Task for CuCl (zinc blende): tune the share of Cl replaced by Br until the volume per atom hits 18.6 Å³, within 0.2 Å³. All runs use PBEsol in VASP. We can run the calculations only at 0, 25, 50, 75 and 100 %.

At 75 % the calculation returns 21.0 Å³. That is too high, and one run does not show which way to go. A second run at 100 % gives 21.8 Å³.

A straight line through the last two runs reaches the target at about 0 %. The nearest available setting is 0 %, and it gives 18.6 Å³. The value is close enough to 18.6 Å³, so the search closes after three runs.

The following table collects the runs above in chronological order.

| share replaced (%) | volume per atom (Å³) |
|---|---|
| 75 | 21.0 |
| 100 | 21.8 |
| 0 | 18.6 |